Workflow record: minimum direct gap of MnHO2 (P2_1/c) controlled by pressure

The aim was to find the pressure at which the minimum direct gap of MnHO2 (P2_1/c) reached 1.111 eV, within 0.020 eV. Calculations with r2SCAN in GPAW 26.7.0 were used to answer this. The set of settings at which runs could be made was restricted to 0, 4, 8 and 16 GPa.

At 0 GPa, the first run gave 1.522 eV.

A value that was too high came from the first run, which had used the setting at the end of the range. The search therefore continued with 4 GPa on the only side left, and this run gave 1.387 eV.

Following a straight line through the last two points, the target was expected at about 12.2 GPa. The next run, at 16 GPa, gave 1.103 eV.

The result lay close enough to the target of 1.111 eV, so the search stopped here.

All runs were recorded in the following table in the sequence in which they were made.

| pressure (GPa) | minimum direct gap (eV) |
|---|---|
| 0 | 1.522 |
| 4 | 1.387 |
| 16 | 1.103 |